**Finding the pressure that gives CO2 (rutile) a chosen maximum zone-centre phonon frequency without LO shift**

Using the unnamed code with r2SCAN+rVV10, we search for the pressure at which CO2 (rutile) reaches a maximum zone-centre phonon frequency without LO shift of 2373.84 cm⁻¹, within 0.70 cm⁻¹. Calculations are available only at the following settings: 0, 2, 4 and 6 GPa.

We start at 0 GPa and obtain 2365.36 cm⁻¹. Since the first run already sat at one end of the range of settings and its value was too low, the remaining candidates all lie on one side of it. Of these, 4 GPa comes next, and it gives 2374.04 cm⁻¹. The search therefore ends after two runs, since the result is within the tolerance.